**Screening crystals that contain sulfur for a target maximum zone-centre phonon frequency without LO shift**

Among 11 crystals that contain sulfur, which one has a maximum zone-centre phonon frequency without LO shift of 293.5 cm⁻¹? The tolerance is 4.0 cm⁻¹. Candidates are calculated one after another with PBE+D4 in CP2K.

For each candidate, the mean nearest-neighbour distance is already available from earlier calculations. These values are collected in the following table.

| candidate | structure | mean nearest-neighbour distance (Å) |
|---|---|---|
| ZnHgS2 | P-4m2 | 2.4023 |
| ZnCdSeS | P3m1 | 2.4227 |
| Bi4Te2Se3S | C2/m | 2.9396 |
| CdS | wurtzite | 2.5390 |
| Zn3CdS4 | Amm2 | 2.3484 |
| In4TeSe2S | P3m1 | 2.6869 |
| Cd2SeS | P3m1 | 2.5694 |
| CuS | P4_2/mmc | 2.2867 |
| CdHgTeS | Pmm2 | 2.6443 |
| GaTlS2 | P-6m2 | 2.4878 |
| La2Se2S | P-6m2 | 2.9007 |

For crystals that contain sulfur, earlier results link the mean nearest-neighbour distance and the maximum zone-centre phonon frequency without LO shift. Where the mean nearest-neighbour distance is larger, the maximum zone-centre phonon frequency without LO shift is mostly lower. This guides the selection.

The first candidate is CdHgTeS. Its maximum zone-centre phonon frequency without LO shift comes out as 242.9 cm⁻¹. Too low, so we move to a smaller mean nearest-neighbour distance. The candidate is ZnCdSeS, at 2.4227 Å. The calculation yields 293.8 cm⁻¹. This matches the target of 293.5 cm⁻¹ within the tolerance. It is the crystal that was sought.